# Looking through crystals that contain hafnium for the right volume per atom

Which of 10 crystals that contain hafnium has a volume per atom of 15.14 Å³, to within 0.30 Å³? We calculate the volume per atom for one candidate at a time, using r2SCAN in the unnamed plane-wave code.

The following table gives the mean atomic mass of each candidate. These values are already known.

```
candidate	mean atomic mass (u)
Zr4Hf2Ni3Pt3Ge6 (P-4m2)	107
Hf3Co2Si3 (Cmcm)	92
Hf2Ge (I4/mcm)	143
HfZnF6 (R-3)	45
HfAgS2 (R3m)	88
Hf2NbMoN4 (I-4m2)	75
HfO2 (Pnma)	70
Hf2Co4SiGe3 (Amm2)	84
BaSrZrHfO6 (Pmmm)	59
HfPbSO2 (P4/mmm)	90
```

Among crystals that contain hafnium, a higher mean atomic mass has mostly gone with a larger volume per atom in earlier results, and this helps us decide what to try next.

The search starts with HfO2, for which we obtain 9.91 Å³. Since the value is too low, we look for a higher mean atomic mass. Zr4Hf2Ni3Pt3Ge6 has 107 u, and its result is 18.10 Å³. The last two results define a straight line that reaches the target at a mean atomic mass of about 94 u. Hf3Co2Si3, with 92 u, is the closest of the remaining crystals, and it gives 14.95 Å³. This is within the tolerance, so this crystal is the one we were looking for.